### Strain along [1-100] under uniaxial stress as a control on the mean nearest-neighbour distance of TaNbCo4 (R-3m)

My aim in this section is to find the strain along [1-100] under uniaxial stress at which TaNbCo4 (R-3m) attains a mean nearest-neighbour distance of 2.4920 Å, to within 0.0030 Å. The calculations were done with PET-OMat-S, using UPET. Calculations are available only at the following settings: -3, -2, -1 and 0 %.

A first calculation at 0 % yields 2.5102 Å. The search has so far produced a value that is too high. As stretching a crystal usually moves its atoms apart, the setting to try next is -2 %. Its result is 2.4747 Å. The straight line through the previous two results meets the target near -1.0 %. I chose -1 % as the closest setting and obtained 2.4930 Å. With this result inside the tolerance, no further runs are needed. The search took three runs.

The following table gathers the runs described above in the order in which they were made.

```
strain (%)  mean nearest-neighbour distance (Å)
0                                        2.5102
-2                                       2.4747
-1                                       2.4930
```